Target: a birefringence of 0.0015 for Ba2YNbO6 (Fm-3m), within 0.0007. The setting varied is biaxial strain in the (111) plane, and each run uses PBEsol in VASP. No settings other than -2, -1, 0, +1 and +2 % are available for calculation.

First run: 0.0036 at −1 %. This lies above the target, and one point gives no direction. A second run at 0 % returns 0.0000. Neither −1 % nor 0 %, adjacent among the available settings, lands within the tolerance of the target value, though 0.0015 lies between their results. Closest: 0 %, giving 0.0000. Interpolating linearly gives roughly −0.4 %.